# Locating the pressure at which AlGaB2N4 (P3m1) reaches a target mean nearest-neighbour distance

Calculations with PBE+D3(BJ) in Quantum ESPRESSO determine at which pressure the mean nearest-neighbour distance of AlGaB2N4 (P3m1) comes to 1.7420 Å within 0.0009 Å. The available settings are limited to 0, 2, 4 and 8 GPa.

At 2 GPa, the first calculation yields 1.7445 Å. The current value is too high. Since pressure usually brings the atoms closer together, the next run uses 8 GPa and gives 1.7323 Å.

A straight line through the last two runs reaches the target at about 3.2 GPa. The nearest available setting is 4 GPa, which gives 1.7401 Å. No setting meets the tolerance. The target of 1.7420 Å lies between the results for 2 GPa and 4 GPa, which are neighbouring settings, but neither result falls within the tolerance. The closer of the two is 4 GPa, with 1.7401 Å. A linear interpolation between the two results reaches the target at about 3.1 GPa.